**Finding the biaxial strain in the (0001) plane that gives Sc4InN5 (R-3m) a wanted density**

Our aim is to tune the biaxial strain in the (0001) plane until the density of Sc4InN5 (R-3m) equals 4.939 g/cm³ within 0.010 g/cm³, with every step computed using r2SCAN in VASP 6.6.1. Runs can be made at 0, +1, +2 and +3 %, but not at values in between or beyond these.

The first run, at 0 %, gives 5.170 g/cm³. The result up to this point is too high. It is known that stretching a crystal usually lowers its density, so the setting has to be shifted accordingly, and with +1 % the calculation gives 5.094 g/cm³. From the last two points, a straight line hits the target at about +3.0 %. Running at +3 %, as close as the settings allow, yields 4.944 g/cm³. With this result inside the tolerance, the search stops, having taken three runs in total.